I wanted to find the pressure at which KYTi2O6 (P4/mmm) has a density of 4.53 g/cm³ (tolerance 0.01 g/cm³), so I ran MACE with MACE-MPA-0 at several settings. I can't choose the setting freely. The runs can be done at 0, 1.5, 3 and 6 GPa and at no other values.

I started at 0 GPa and got 4.48 g/cm³. The last result was too low, and since pressure raises the density, 1.5 GPa was the sensible next setting. That run gave 4.52 g/cm³. This is close enough to 4.53 g/cm³, and the search ended with that run.